### MoP2 (Cmc2_1): setting the lattice parameter b by share of Mo replaced by Ag

Goal: find the share of Mo replaced by Ag at which the lattice parameter b of MoP2 (Cmc2_1) reaches 11.0819 Å, within 0.0100 Å. Calculations with HISS in the unnamed code are used to answer this. We can run at 0, 8.33, 12.5 and 25 %, with nothing in between.

The search starts at 12.5 %, which gives 11.1817 Å. That is too high, and one run does not show which way to move, so a second run goes at 8.33 %. It gives 11.1536 Å.

Not far enough yet. Continuing to 0 % yields 11.0784 Å. That is within tolerance, so the search stops here.